The question addressed is which strain along [001] under uniaxial stress gives InBN2 (P-4m2) a minimum direct gap of 1.236 eV to within 0.020 eV. The answer comes from a series of r2SCAN calculations in VASP. Calculations are limited to a fixed set of settings, namely -1.5, 0, +1.5 and +3 %.

At +3 %, the starting point, the result is 0.870 eV. With the starting setting at the edge of what is available and its result below the target, the search can only proceed in one direction. It moves to +1.5 %, where the calculation returns 1.003 eV.

A linear estimate based on the last two runs gives about -1.1 %, and the run at the nearest available setting, -1.5 %, results in 1.230 eV. This meets the target within the allowed tolerance, and the search ends with three runs in total.